Calculations with PBE+D3(BJ) in VASP, made one candidate at a time, are used to find which of 12 sheets that contain oxygen reaches an electron affinity of 0.97 eV, within 0.20 eV.

Earlier calculations already give the band gap of each candidate, as the table below shows.

<table>
<tr><th>candidate</th><th>form</th><th>band gap (eV)</th></tr>
<tr><td>Bi2S2O</td><td>2 layers</td><td>0.7</td></tr>
<tr><td>CdMoTeO6</td><td>single layer</td><td>3.3</td></tr>
<tr><td>MgH2O2</td><td>5 layers</td><td>3.4</td></tr>
<tr><td>AgSO3F</td><td>single layer</td><td>2.3</td></tr>
<tr><td>MnC2O6</td><td>single layer</td><td>1.7</td></tr>
<tr><td>MgCdH4O4</td><td>single layer</td><td>2.5</td></tr>
<tr><td>CaH2O2</td><td>3 layers</td><td>3.7</td></tr>
<tr><td>MgZnH4O4</td><td>2 layers</td><td>2.6</td></tr>
<tr><td>Ge2CO2</td><td>single layer</td><td>1.7</td></tr>
<tr><td>LiIO4</td><td>4 layers</td><td>1.8</td></tr>
<tr><td>SnO2</td><td>3 layers</td><td>2.1</td></tr>
<tr><td>Nb2O5</td><td>single layer</td><td>2.9</td></tr>
</table>

Among sheets that contain oxygen, a larger band gap has usually gone together with a smaller electron affinity. That pattern steers the search.

We start with Nb2O5, which gives 6.35 eV. To bring the value down, the next choice has a larger band gap: CaH2O2, at 3.7 eV, giving 1.07 eV. That settles it: this is the crystal that meets the target of 0.97 eV.